We want to find the thickness of a film with (001) faces at which MoB (Cmcm) has a mean nearest-neighbour distance of 2.0204 Å, to within 0.0008 Å. The calculations use LDA in SIESTA 5.4.2. Only the settings 6.1, 7.7, 9.2 and 10.7 Å can actually be computed here.

A first run at 9.2 Å comes out at 2.0319 Å.

The value is too high, and one run alone does not show the direction, so we add a run at 7.7 Å. Result: 2.0276 Å.

Right direction, too small a step. Going on to 6.1 Å gives 2.0209 Å.

That meets the target, so we stop after three runs.